Using SevenNet-0 calculations in SevenNet 0.13.0, one crystal at a time, we look among 9 crystals with the Heusler structure that contain iron for a formation energy of −0.296 eV/atom, within 0.010 eV/atom. For each candidate, the volume per atom has been calculated before, and we gather these values in the table below.

```
candidate	volume per atom (Å³)
FeNi2Ir	11.8
FePt2Ir	14.6
InFeCo2	13.3
GaFeCo2	11.7
VFe2Sn	13.4
Mn2FeIr	13.0
MgFeCo2	12.4
CdFeCo2	13.2
VBeFe2	10.4
```

Among crystals with the Heusler structure that contain iron, earlier results show that a larger volume per atom mostly goes with a higher formation energy. This trend helps us decide which candidate to try next. The first candidate is GaFeCo2, and its formation energy comes out as −0.247 eV/atom. The value lies above the target, so the next candidate should have a smaller volume per atom. We take VBeFe2, with 10.4 Å³, and obtain −0.298 eV/atom. The result meets the condition, so this is the crystal sought, found after two runs.